Selecting from crystals that contain tellurium by effective hole mass

There are 8 crystals that contain tellurium to choose from. We want an effective hole mass of 0.458 mₑ, with a tolerance of 0.010 mₑ. The unnamed code computes one candidate at a time with r2SCAN+D3(BJ).

The table gives the minimum direct gap for each candidate. These values come from earlier calculations.

```
candidate  structure  minimum direct gap (eV)
Ga4TeSeS2       P3m1                    0.852
In4TeSeS2         Cm                    1.007
Ga3InTe4        P3m1                    0.867
In2TeSe          R3m                    0.588
Bi2Te3           R3m                    0.591
MoTeSe           R3m                    1.379
Bi2Sb4Te9         Cm                    0.428
InTe        P6_3/mmc                    0.826
```

Earlier results for crystals that contain tellurium show a pattern. Those with a larger minimum direct gap mostly have a larger effective hole mass. This guides the choice.

First candidate: Bi2Sb4Te9, with an effective hole mass of 0.116 mₑ. The result lies below the target. So we move to a larger minimum direct gap. Ga3InTe4, with 0.867 eV, gives 0.225 mₑ. Too low. The next candidate needs a larger minimum direct gap. We take In4TeSeS2, at 1.007 eV. The result is 0.313 mₑ. Draw a straight line through the last two points. It meets the target near a minimum direct gap of 1.238 eV. MoTeSe is closest, at 1.379 eV, and yields 1.063 mₑ. The search is complete, with no crystal found. The bounds on the minimum direct gap are 1.007 eV and 1.379 eV. They come from the results so far together with the guiding rule. Every untried candidate lies outside them. The closest result belongs to In4TeSeS2, at 0.313 mₑ.